### Finding the biaxial strain in the (001) plane that gives SrTiO3 (cubic perovskite) a chosen minimum direct gap

At which biaxial strain in the (001) plane does the minimum direct gap of SrTiO3 (cubic perovskite) reach 2.233 eV, within 0.002 eV? We answer this with calculations using PBE in Quantum ESPRESSO 7.5. For this question, the set of allowed settings is fixed: -1, 0, +1 and +2 %.

The first setting tried is +2 %, which gives 2.145 eV. The result of the first run, made at the edge of the range of settings, was below the target. This leaves settings on one side only. Of these, +1 % is run next, with the result 2.188 eV. A straight line through the last two runs reaches the target at about 0.0 %. The nearest available setting is 0 %, and it gives 2.234 eV. This result is within the tolerance, and the search ends after three runs.